Out of 10 crystals of space group P1, we want the one with an estimated Vickers hardness of 4.94 GPa, within 0.07 GPa. Calculations use GFN1-xTB in tblite 0.8.0 and treat one candidate at a time.

From earlier calculations we have the following values of bulk modulus for the candidates.

```
candidate,bulk modulus (GPa)
Al3Ga2InAs4P2,54.34
Al2Ga4As5P,60.31
Al6Ga4In2As3P9,68.66
Al3Ga3As4P2,64.11
AlGa5As4P2,56.39
AlGa3In2AsP5,70.17
AlGa4InAs3P3,65.94
AlGa2As2P,44.07
Al3Ga3AsP5,63.47
Al6GaBP8,74.29
```

In earlier work on crystals of space group P1, crystals with a higher bulk modulus mostly had a higher estimated Vickers hardness. We rely on this trend, within crystals of space group P1, to pick the next candidate. The first calculation, for Al6Ga4In2As3P9, gives 4.62 GPa. With the value too low, the next choice is Al6GaBP8, which has a higher bulk modulus of 74.29 GPa and gives 5.88 GPa. The linear estimate through the last two points is a bulk modulus of about 70.09 GPa. We calculate AlGa3In2AsP5, whose bulk modulus of 70.17 GPa is closest, and get 4.97 GPa. We have found the crystal we were looking for, after three runs.